### Exercise: adjusting the biaxial strain in the (0001) plane to set the mean nearest-neighbour distance of Ta2Mo2SeS7 (P3m1)

We look for the biaxial strain in the (0001) plane that brings the mean nearest-neighbour distance of Ta2Mo2SeS7 (P3m1) to 2.449 Å, with a tolerance of 0.001 Å, using PBE+D3(BJ) calculations in VASP. Calculations are possible at -0.75, 0, +0.75 and +1.5 %, but not at any setting in between.

The first run, at 0 %, gives 2.444 Å.
At this stage the value is too low. We know that stretching a crystal usually moves its atoms apart, so we move to +0.75 % and obtain 2.449 Å.
That is within the tolerance, so the search finishes after two runs.